From a set of 13 crystals that contain silicon, a crystal with a mean nearest-neighbour distance of 2.4151 Å, within 0.0300 Å, is to be found. For this, PET-OMAD-S calculations in UPET are carried out on one candidate after another. The following table lists the candidates with their previously known mean atomic mass.

| candidate | mean atomic mass (u) |
|---|---|
| LuYSi2O7 (C2) | 39 |
| Si2Sn (Imma) | 58 |
| Mg2SiGeN4 (Pc) | 26 |
| SiSe2 (C2) | 62 |
| Sr3Ga3Si2GeH3 (R3) | 50 |
| Ti2SiC (Pmc2_1) | 34 |
| V2SiC (P4/mmm) | 35 |
| ZrVSi4 (F222) | 42 |
| SiGe4 (C2/m) | 64 |
| MgSiN2 (P3m1) | 20 |
| SiSnPbC (Pm) | 92 |
| Zn4Si3SnP8 (C2) | 45 |
| Si3Ge6SnPb2 (Cm) | 88 |

Earlier results for crystals that contain silicon show that those with a higher mean atomic mass mostly have a larger mean nearest-neighbour distance. This guides the choice of candidates. The first candidate is Si3Ge6SnPb2, with a calculated mean nearest-neighbour distance of 2.4916 Å. Since the value exceeds the target, the next candidate should have a lower mean atomic mass. The calculation for SiGe4, whose mean atomic mass is 64 u, gives 2.4103 Å. This lies within the tolerance, and the crystal is accordingly the one being looked for.